**Finding the pressure that gives Al2Sn (Immm) the lattice parameter a I want**

To find the pressure at which Al2Sn (Immm) has a lattice parameter a of 3.035 Å (within 0.002 Å), I ran a series of PBE calculations with VASP 6.6.1. The calculations can only be done at 0, 1, 2, 3 and 4 GPa, not at values in between.

The search begins at 0 GPa, which gives 3.077 Å. The value so far is too high, and since pressure usually shortens the lattice parameters, the next setting to try is 2 GPa, which gives 3.051 Å. From a straight line through the last two runs, the target should be met at around 3.2 GPa. The closest setting is 3 GPa, and it gives 3.042 Å. Drawing a straight line through the two most recent points puts the target near 3.8 GPa, so the next run is at 4 GPa, the closest setting available, and it yields 3.035 Å. The result is within the tolerance, which ends the search after four runs.